The task is to find which of 12 crystals that contain nickel has a volume per atom of 12.28 Å³, within 0.10 Å³. For this, the volume per atom of one candidate after another is calculated with PBEsol, using the unnamed code.

The following table lists the mean atomic mass of each candidate, which is already known.

```
candidate              mean atomic mass (u)
AlNi2 (I4/mmm)                        48.12
Ti6Ni16Ge7 (Fm-3m)                    59.82
LuNiSb (half-Heusler)                118.47
AlNiCu (I4mm)                         49.74
In4Ni3Cu2Ag2Pd5 (Cm)                  94.39
NiIrSi4 (R-3m)                        60.54
Y2MnCo2Ni (Pmna)                      68.22
Ti2NiMo (Heusler)                     62.59
TiFeNiO5 (Amm2)                       30.30
Fe3Ni5Pt3Ir (Pmmm)                   103.20
NbNi3 (I4/mmm)                        67.25
In2Ni6C (Fm-3m)                       65.98
```

The choice of candidates can be guided by earlier results for crystals that contain nickel. In those, the volume per atom was mostly larger when the mean atomic mass was higher. To begin with, the volume per atom of AlNiCu is calculated. It is 11.70 Å³. The value is too low. The next candidate is therefore Ti6Ni16Ge7, whose mean atomic mass of 59.82 u is higher, and 12.29 Å³ is found for it. This crystal is therefore the one that was looked for, and the search is complete.